Target for ZnCdO2 (P-4m2): a band gap of 1.48 eV, within 0.01 eV. I vary the biaxial strain in the (001) plane and calculate each setting with HSE06 in VASP. Structure relaxation was done earlier, with PBEsol. I can only run the calculations at -2.4, -1.2, 0, +1.2 and +2.4 %.

I start at -1.2 %, which gives 1.43 eV. The value is below the target, but one point is not enough to know which way to go. At +1.2 % I get 1.47 eV. The result matches the target of 1.48 eV closely enough, so I end the search.